### Tuning the band gap of AlGaIn4As6 (Cm) by biaxial strain in the (001) plane

We search for the biaxial strain in the (001) plane that brings the band gap of AlGaIn4As6 (Cm) to 0.33 eV. The tolerance is 0.01 eV. All runs use r2SCAN in VASP. The runs are limited to -1.6, -0.8, 0, +0.8 and +1.6 %.

First run: at +1.6 %, the value is 0.21 eV. The first run at an extreme setting gave a value that was too low. This leaves settings on one side only. We therefore try 0 %. The result is 0.45 eV. A straight line through the last two runs reaches the target at about +0.80 %. The nearest available setting is +0.8 %. It gives 0.33 eV. The tolerance is met, so the search ends. It took three runs in total.

The table gives each run in the sequence in which it was done.

| strain (%) | band gap (eV) |
|---|---|
| 1.6 | 0.21 |
| 0 | 0.45 |
| 0.8 | 0.33 |